**Reaching a set density of states near the Fermi level in TaNb3Si3Ge (Pm) by adjusting the strain along [001] under uniaxial stress**

For TaNb3Si3Ge (Pm), the strain along [001] under uniaxial stress is varied until the density of states near the Fermi level reaches 0.418 states/eV per atom within 0.004 states/eV per atom. Each run is a PBEsol calculation in VASP 6.6.1. At present, the runs are limited to -1.2, 0, +1.2 and +2.4 %.

A first calculation at 0 % yields 0.446 states/eV per atom.
At this point the value is too high. To find out which way to go, a run at +2.4 % is added, and it gives 0.501 states/eV per atom.
Drawing a straight line through the last two results puts the target near −1.2 %. The closest setting on offer, −1.2 %, gives 0.419 states/eV per atom.
Since this lies within the tolerance of the target, no further runs are needed.